# Share of Ge replaced by Si as a route to a target mean nearest-neighbour distance in GeO2 (rutile)

The question is at which share of Ge replaced by Si the mean nearest-neighbour distance of GeO2 (rutile) reaches 1.7906 Å, within 0.0040 Å. Calculations with PBEsol in Quantum ESPRESSO answer it. Calculations are available only at 0, 25, 50, 75 and 100 %, so the answer must be chosen from these settings.

A first calculation at 75 % yields 1.7792 Å.

The value is below the target. As a single point gives no direction, the next run is at 100 %, which yields 1.7663 Å.

A linear estimate from the last two results puts the target at about 53 %, so the run is made at 50 %, the closest setting available, and gives 1.7891 Å.

This meets the target: at 50 %, the value is 1.7891 Å, found after three runs.